Question: at which pressure does the lattice parameter b of InBr (Cmcm) reach 12.17 Å, within 0.06 Å? Calculations with r2SCAN in GPAW answer it. Runs are possible only at 0, 1.5, 3 and 4.5 GPa.

Starting at 3 GPa, the calculation returns 11.85 Å. With the value too low, the search turns to 1.5 GPa, because pressure usually shortens the lattice parameters. The run gives 12.04 Å. A straight line through the last two results puts the target at roughly 0.5 GPa. At 0 GPa, the nearest setting available, the value is 12.36 Å. The search ends without a match. The target of 12.17 Å lies between the results for 0 GPa and 1.5 GPa, two neighbouring settings, yet both miss by more than the tolerance. 1.5 GPa comes closest and gives 12.04 Å. Linear interpolation puts the target at about 0.9 GPa.